Which strain along [001] under uniaxial stress brings the transverse strain of CdS (zinc blende) to -0.41 %? We accept results within 0.04 %. Each run is done with VASP at the r2SCAN level. Only the settings -1, -0.5, +0.5 and +1 % are available for runs.

The first run, at +0.5 %, gives -0.22 %. The search stands at a value that is too high. It is known that a crystal that is stretched in one direction usually shrinks across it. Following that, the next setting is +1 %. It gives -0.43 %. This value is close enough to the target of -0.41 %. The search took two runs. An interpolation between runs places the exact value of -0.41 % at about +0.952 %.